We now ask at which pressure the lattice parameter a of NiPdGe2 (P2_1/m) reaches 5.4408 Å, to within 0.0050 Å, and we answer this with calculations using r2SCAN in the unnamed code. The only settings at which we can run the calculation are 0, 3, 6 and 12 GPa.

Starting at 3 GPa, we obtain 5.5141 Å. We know that pressure usually shortens the lattice parameters. With the current value too high, this points us toward 12 GPa, and the run there gives 5.4394 Å. The result therefore lies close enough to the target of 5.4408 Å, and we stop after two runs.